The pressure that brings the mean nearest-neighbour distance of ScTaO4 (P-4m2) to 2.0173 Å ± 0.0004 Å is sought, using PET-OMat-S in UPET. The available settings are limited to 0, 3, 6 and 9 GPa. No other values can be run.

Starting at 0 GPa gives 2.0231 Å. The current value is too high, and pressure usually brings the atoms closer together. The search therefore moves to 6 GPa. The result there is 2.0173 Å. The result lies within the tolerance, and no further runs are needed.